The task was to find the share of P replaced by Sb at which the band gap of AlInAsP (P3m1) reached 0.61 eV, within 0.06 eV. This was determined with PBEsol calculations in the unnamed code. The calculations could be set up at 0, 33.3, 66.7 and 100 % and at no other settings.

Run one was done at 33.3 % and gave 0.73 eV. Too high. A further run at 100 % was made to establish the direction and returned 0.00 eV. Since the results at 33.3 % and 100 % bracketed the target, the next run was at 66.7 %, between them. This gave 0.43 eV. No setting met the tolerance. The target of 0.61 eV lay between the results for the neighbouring settings 33.3 % and 66.7 %, but neither result was close enough. The closest was 33.3 %, with 0.73 eV. Linear interpolation between the two put the target at about 47 %.